Target: a bulk modulus of 26.6 GPa, within 5.0 GPa. The candidates are 14 crystals that contain lead. Their bulk modulus is calculated one by one with SevenNet-l3i5 in SevenNet.

Each candidate already has a calculated mean nearest-neighbour distance. The values are as follows.

| candidate | structure | mean nearest-neighbour distance (Å) |
|---|---|---|
| Ir6GePb | P-6m2 | 2.728 |
| Cs2Pb3Bi | R-3m | 3.649 |
| SrHfTiPbO6 | Pmm2 | 2.081 |
| IrPb | P6/mmm | 2.857 |
| Lu2Zn4CoPb4 | Pmm2 | 2.866 |
| GdAgPb | P6_3/mmc | 3.019 |
| TiSnPb2O6 | Fm-3m | 2.166 |
| GePb | wurtzite | 2.787 |
| CdPbSeS | R3m | 2.859 |
| SrRu2PbO6 | Pmn2_1 | 2.116 |
| CdFeCoPb | P4mm | 2.746 |
| BaSrPb2O6 | P4/mmm | 2.332 |
| Th3Pb2 | P4/mbm | 3.273 |
| MoPb3O8 | Immm | 2.054 |

Among crystals that contain lead, a larger mean nearest-neighbour distance mostly goes with a lower bulk modulus. Earlier results show this. The choice of candidate follows from it.

A first calculation for SrHfTiPbO6 gives 121.5 GPa.

This lies above the target. The search moves to a larger mean nearest-neighbour distance. The candidate is GdAgPb (3.019 Å), and it gives 59.7 GPa.

A straight line through the last two results puts the target at a mean nearest-neighbour distance of about 3.521 Å. Of the remaining candidates, Cs2Pb3Bi comes nearest, at 3.649 Å. It gives 24.4 GPa.

The match is found. The search ends here, after three runs.